Which of the 16 crystals that contain tin has a band gap of 0.72 eV, give or take 0.10 eV? I checked one candidate at a time with r2SCAN+rVV10 calculations in VASP 6.6.1. The crystal structures were relaxed with r2SCAN before these calculations. Each candidate's mean atomic mass was known in advance:

```
candidate,structure,mean atomic mass (u)
Rb2SnI6,Fm-3m,117
CuAu3Sn4,P2/m,141
Hf3SnPb2O9,P4/mmm,81
SiGe3Sn2,Imm2,81
SnC,P6_3mc,65
Hf2SnO6,P-3m1,64
NiCu2Ag3Sn2,Pmm2,93
Ge2SnPb2C,I-4m2,115
Ni2CuSn,F-43m,75
InSn3,I-42d,118
SrTi2SnO6,Fm-3m,40
PtSnPb4C4,P3m1,119
Sn3PbO8,Immm,58
Sr2TiSnO6,I4/m,44
AlNi2Cu3AgSn,Pmm2,70
AgSnBO4,I-4,43
```

Among crystals that contain tin, a higher mean atomic mass has mostly gone with a smaller band gap in earlier results. That steered which candidate I picked next.

I started with CuAu3Sn4, which gave 0.00 eV.

The value was below the target. Going to a lower mean atomic mass meant PtSnPb4C4, at 119 u, which gave 0.00 eV.

Too low, so I picked NiCu2Ag3Sn2, whose mean atomic mass of 93 u is lower. Its result was 0.00 eV.

With the result too low, AlNi2Cu3AgSn came next because of its lower mean atomic mass (70 u). It gave 0.00 eV.

Since the result was too low, I moved to a crystal with a lower mean atomic mass, Sn3PbO8 (58 u), and got 0.71 eV.

This one fits, and the search ended after five runs.